PBE+D3(BJ) calculations with CP2K locate the thickness of a film with (0001) faces giving MgSiO3 (R-3) a band gap of 4.47 eV (tolerance 0.02 eV). Structures were relaxed beforehand with PBE. The accessible settings are restricted to 4.6, 9.1, 13.7 and 18.3 Å.

Starting at 9.1 Å gives 4.37 eV.

This is too low, and one run does not show the direction, so a second run follows at 13.7 Å. It gives 4.43 eV.

The direction is right, the step too small. At 18.3 Å, further on, the result is 4.47 eV.

The result lies within tolerance, so the search stops after three runs.